**Finding a crystal with the right ionisation energy among films with (010) faces**

Our goal is to find, among 10 films with (010) faces, a crystal with an ionisation energy of 4.507 eV, to within 0.060 eV. The ionisation energy is calculated with PBEsol in VASP, one candidate at a time. Each candidate's mean nearest-neighbour distance is already known from earlier calculations, and the table collects them:

```
candidate       crystal structure                   film  mean nearest-neighbour distance (Å)
Ga3AlN4(010)                   Cm                  4.7 Å                                1.854
La3B3S2O7(010)                  –  8 Å, S at the surface                                1.633
GaAlN2(010)                Pmc2_1                 16.3 Å                                1.880
La2MgTiO6(010)             P2_1/c                  5.6 Å                                1.990
SrCaSn(010)                  Pnma                 10.3 Å                                3.174
GaIn2As2P(010)               Imm2                  8.3 Å                                2.503
NaNO2(010)                   Imm2                  5.4 Å                                1.524
Ga3As2P(010)                 Imm2                 17.8 Å                                2.384
Ag2SO4(010)                  Fddd                 14.2 Å                                1.716
MgSb2(010)                 P2_1/m                  8.1 Å                                2.844
```

Earlier results give a useful rule for films with (010) faces: where the mean nearest-neighbour distance is larger, the ionisation energy is mostly lower. We let this guide the choice. The first candidate is Ga3AlN4(010), which gives 5.588 eV. The result exceeds the target. The next choice, GaIn2As2P(010), has a larger mean nearest-neighbour distance of 2.503 Å and gives 4.896 eV. The linear estimate from the last two results is a mean nearest-neighbour distance of about 2.868 Å. We take MgSb2(010) (2.844 Å), the closest one left, and get 4.507 eV. That settles it: this is the crystal we were looking for, found after three runs.